## Tuning the mean nearest-neighbour distance of AlH3 (Fd-3m) by share of Al replaced by Ga

At what share of Al replaced by Ga does AlH3 (Fd-3m) have a mean nearest-neighbour distance of 1.733 Å, to within 0.001 Å? I find out with calculations in VASP, using r2SCAN. Only the settings 0, 25, 50, 75 and 100 % are open to calculation.

I start at 75 % and obtain 1.727 Å. The value is below the target. A single run does not tell me the direction, so I try 50 % next and get 1.720 Å. From the last two runs, a straight line points to about 96 %. At 100 %, the nearest available setting, the result is 1.733 Å. That meets the target: at 100 % the value is 1.733 Å, after three runs in all.